**Finding the biaxial strain in the (10-10) plane at which AlBN2 (P3m1) reaches a target density**

Question: at which biaxial strain in the (10-10) plane does the density of AlBN2 (P3m1) reach 3.284 g/cm³, within 0.009 g/cm³? Calculations with PET-OMat-S in UPET 0.3.1 answer it. Runs are possible only at -1.2, 0, +1.2 and +2.4 %.

Starting at 0 %, the calculation returns 3.267 g/cm³. With the value too low, the search turns to −1.2 %, because stretching a crystal usually lowers its density. The run gives 3.314 g/cm³. The search ends without a match. The target of 3.284 g/cm³ lies between the results for −1.2 % and 0 %, two neighbouring settings, yet both miss by more than the tolerance. 0 % comes closest and gives 3.267 g/cm³. Linear interpolation puts the target at about −0.4 %.